# Finding the biaxial strain in the (0001) plane that gives ZrHfWMo3 (R3m) a target strain normal to the plane

The target is a strain normal to the plane of -2.5 % for ZrHfWMo3 (R3m), with a tolerance of 0.3 %. We vary the biaxial strain in the (0001) plane and compute each setting with PET-OMat-S in UPET. The setup permits runs at -3, -1.5, +1.5 and +3 %. No intermediate or further settings enter the calculation.

At +1.5 %, the first calculation yields -1.4 %.

So far the value is too high. We know that a crystal that is stretched in a plane usually gets thinner across it. The next run therefore uses +3 % and returns -2.7 %.

With this result inside the tolerance around the target of -2.5 %, the search concludes after two runs.

We interpolate between the runs and find -2.5 % at about +2.77 %.